Y (hcp): finding the pressure that gives a chosen change in volume per atom

This section determines the pressure at which Y (hcp) attains a change in volume per atom of -11.58 %, with a tolerance of 0.40 %. All runs use PBEsol in ABINIT. The available runs are limited to 1.5, 3, 4.5 and 6 GPa.

We begin at 3 GPa. The result is -6.40 %. This is too high. One run does not show which way to go, so a second run follows at 1.5 GPa. It gives -3.37 %. The last two runs define a straight line. It meets the target at roughly 5.6 GPa, so the next run is at 6 GPa. The value is -11.53 %. With this result the target is met within the tolerance. In total the search took three runs.